Here, 11 crystals of space group R-3 are candidates for a shear modulus of 15.15 GPa, with a tolerance of 3.00 GPa. Their shear moduli are calculated singly with MACE-MPA-0+D3(BJ), run in MACE 0.3.16, until one fits.

Earlier calculations provide the volume per atom of each candidate, as listed below.

\begin{tabular}{lr}
\hline
candidate & volume per atom (Å³) \\
\hline
LaMg2TaO6 & 12.928 \\
Li2TaNbO6 & 10.777 \\
NaLiN2O6 & 11.200 \\
Li2NbSbO6 & 10.721 \\
Mg6TeSeO12 & 10.754 \\
La2SnPbO6 & 16.215 \\
InGeTe3 & 30.432 \\
GePTe3 & 28.037 \\
TaNbAg2O6 & 12.310 \\
YAlO3 & 11.337 \\
NaTaO3 & 12.963 \\
\hline
\end{tabular}

For crystals of space group R-3, earlier work suggests a general tendency: where the volume per atom is larger, the shear modulus is mostly lower. The search makes use of this. For LaMg2TaO6, the first crystal examined, the result is 77.04 GPa. The result exceeds the target, and the search turns to a larger volume per atom. The choice is GePTe3, at 28.037 Å³, which yields 13.66 GPa. GePTe3 meets the target with 13.66 GPa, after two runs.